Among 11 crystals that contain gadolinium, which one reaches a maximum atomic spin moment of 6.87 μB, within 0.01 μB? Candidates are calculated one by one with PBE+U in VASP 6.6.1. The table below lists the volume per atom of each candidate, as known from earlier calculations.

```
candidate,structure,volume per atom (Å³)
Sr2Gd2Mg9Au7,P-4m2,23.73
Cs2GdAu7,Cmcm,28.47
BaGd2O4,Pnma,16.51
GdGa9Co3,R32,16.31
GdVWO6,P-31c,13.15
Gd2Ga8Rh,P4/mmm,19.26
Gd5Ge2Sb2,Cmce,27.25
GdW4Si2,Pnnm,18.16
Gd5Mg2As6,Pbam,24.51
Gd3Pd2Pt5As4,C2/m,18.73
GdAlPd2,Pnma,19.02
```

To pick the next candidate, it helps that earlier results for crystals that contain gadolinium show the maximum atomic spin moment mostly rising with the volume per atom: a larger volume per atom tends to mean a larger maximum atomic spin moment.

First up is Gd5Ge2Sb2, which gives 7.16 μB. With the last result too high, GdVWO6 follows (volume per atom 13.15 Å³, which is smaller), and it gives 6.85 μB. Drawing a straight line through the last two points, the target sits near a volume per atom of 14.06 Å³. The closest remaining candidate is GdGa9Co3 at 16.31 Å³, which gives 6.93 μB. Unfortunately the search came up empty. What I have so far, combined with the rule used to pick candidates, says the wanted volume per atom lies between 13.15 Å³ and 16.31 Å³. None of the untried candidates falls in that range. Closest was GdVWO6, at 6.85 μB.